Here the task is to pick, out of 13 films that contain oxygen, one whose electron affinity is 4.3 eV, within 0.2 eV. Each candidate is run separately with PBE+D3 in SIESTA 5.4.2. Before these runs, all structures were relaxed with PBE.

Here is the band gap for each candidate, taken from earlier calculations:

| candidate | crystal structure | film | band gap (eV) |
|---|---|---|---|
| GeSnO4(110) | I4_1md | 4.7 Å | 1.943 |
| Si2SeO3(001) | – | 7 Å, Se at the surface | 2.470 |
| Ga2O3(100) | C2/m | 18.2 Å | 1.923 |
| MgZnO2(11-20) | P3m1 | 4.9 Å | 2.270 |
| SnO2(0001) | P3_221 | 8.5 Å | 1.782 |
| CaLaAlO4(100) | I4mm | 3.7 Å | 3.671 |
| AlInO3(11-20) | R3c | 10.4 Å | 1.724 |
| Mg4CdO5(010) | Immm | 4.4 Å | 2.213 |
| SiO2(110) | rutile | 15.0 Å | 3.743 |
| CsClO4(001) | F-43m | 4.0 Å | 5.872 |
| Mg2As2O7(110) | C2/m | 15.5 Å | 3.140 |
| AlInCdO4(11-20) | R3m | 5.0 Å | 0.848 |
| Al2O3(10-11) | R-3c | 6.0 Å | 4.759 |

Going by earlier results for films that contain oxygen, those with a larger band gap mostly have a smaller electron affinity. This guides which one to try.

First up is SnO2(0001), which gives 5.6 eV.

Too high. Moving to a larger band gap, the next candidate is Mg2As2O7(110) at 3.140 eV, giving 4.1 eV.

This crystal matches 4.3 eV within tolerance, which ends the search.